**Band gap across a set of crystals of space group Cm**

This section looks for a band gap of 4.57 eV, to within 0.10 eV, among 11 crystals of space group Cm. The band gap of each candidate is computed separately with SCAN in GPAW. Structural relaxation was done separately, with PBE, before these calculations.

The known mean atomic mass of the candidates is as follows.

```
candidate  mean atomic mass (u)
Cu4AgPt                      93
Al5GaSbP5                    40
TaNb5C5                      64
Al3GaB2N6                    21
Nb4AsP3                      67
Ga3AlAs4                     67
BaSrTi2O6                    42
Ga5InN6                      46
SnPb2SeS2                   113
GaInAs2                      84
HfNb5C5                      64
```

Since earlier results for crystals of space group Cm mostly pair a higher mean atomic mass with a smaller band gap, the candidates are chosen accordingly.

The first candidate is Cu4AgPt, with a band gap of 0.00 eV.

Being below the target, this calls for a lower mean atomic mass. Al5GaSbP5, at 40 u, gives 1.02 eV.

This lies below the target. With its lower mean atomic mass of 21 u, Al3GaB2N6 is calculated next and gives 4.51 eV.

This result lies within the tolerance, so this crystal is the one looked for.